For Ba2CuAg3O4 (C2/m), the aim was to find the biaxial strain in the (001) plane at which the density came to 6.81 g/cm³, to within 0.01 g/cm³. This was done by calculations with PBEsol, using VASP. Calculations could be performed at -1.2, 0, +1.2 and +2.4 %, and at these settings alone.

The search began at 0 %, where the value came out at 6.89 g/cm³.

The value obtained so far was too high. Since stretching a crystal usually lowers its density, the next run used +1.2 %, which gave 6.81 g/cm³. The run at +1.2 %, with 6.81 g/cm³, met the target. In all, two runs had been made.